# Si (diamond): lattice thermal conductivity at 300 K controlled by share of Si replaced by C

For Si (diamond), the share of Si replaced by C is sought at which the lattice thermal conductivity at 300 K equals 2403 W/(m K) within 100 W/(m K). All runs use PBEsol in VASP. Runs exist for 0, 62.5, 87.5 and 100 % only.

A first calculation at 87.5 % returns 286 W/(m K). Since one run cannot show the direction, a second is made at 100 % after this low value. It returns 2347 W/(m K). With that, the result lies within the tolerance, and the search stops after two runs.